## Searching crystals of three elements for a target minimum direct gap

The minimum direct gap should be 1.5 eV, within 0.2 eV. Candidates: 9 crystals of three elements, calculated in turn with HSE06@PBE in GPAW 26.7.0. Geometry relaxation was done separately, with PBE+D3(BJ).

Known mean atomic mass of each candidate:

| candidate | structure | mean atomic mass (u) |
|---|---|---|
| CdPtF6 | R-3m | 53 |
| Mo2TeSe3 | Cm | 93 |
| GaSBr | Pmmn | 61 |
| CaMg2Cl6 | C2/m | 33 |
| Hg3SeS2 | C2 | 124 |
| HfPtSe4 | C2/m | 115 |
| SnSb2O6 | R3 | 51 |
| LiH2N | Fddd | 6 |
| ZrHfF8 | P2 | 42 |

For crystals of three elements, earlier results link mean atomic mass and minimum direct gap: where the mean atomic mass is higher, the minimum direct gap is mostly smaller. This sets the order of the search. The search starts at CdPtF6, which gives a minimum direct gap of 4.5 eV. The result is too high. Moving to a higher mean atomic mass, Mo2TeSe3 at 93 u gives 1.5 eV. This crystal matches the target within the tolerance, which ends the search after two runs.